Here, 13 crystals of space group P6_222 are candidates, and the task is to find one whose maximum zone-centre phonon frequency without LO shift is 1157.5 cm⁻¹, within 30.0 cm⁻¹. Maximum zone-centre phonon frequency without LO shift is calculated for each in turn with PET-OMat-S in UPET.

Values of the mean nearest-neighbour distance from earlier calculations are collected below for all candidates.

| candidate | mean nearest-neighbour distance (Å) |
|---|---|
| TiO2 | 1.8232 |
| Al2Sn | 3.0019 |
| MoPb2 | 2.9938 |
| MoSi2 | 2.5596 |
| Mg2Pt | 2.7463 |
| TaAs2 | 2.7996 |
| TaAl2 | 2.7248 |
| SiO2 | 1.6226 |
| WSi2 | 2.5776 |
| YAl2P | 2.5716 |
| CrSn2 | 2.8848 |
| TaVSi4 | 2.5469 |
| Mg2Pd | 2.7555 |

Among crystals of space group P6_222, a larger mean nearest-neighbour distance has mostly gone with a lower maximum zone-centre phonon frequency without LO shift in earlier results. The search uses this as a guide.

Starting with MoSi2, the maximum zone-centre phonon frequency without LO shift comes out as 410.7 cm⁻¹. Too low. Next comes SiO2, whose mean nearest-neighbour distance is smaller at 1.6226 Å, and it gives 1166.9 cm⁻¹. The search is complete, since this crystal's result is within the tolerance.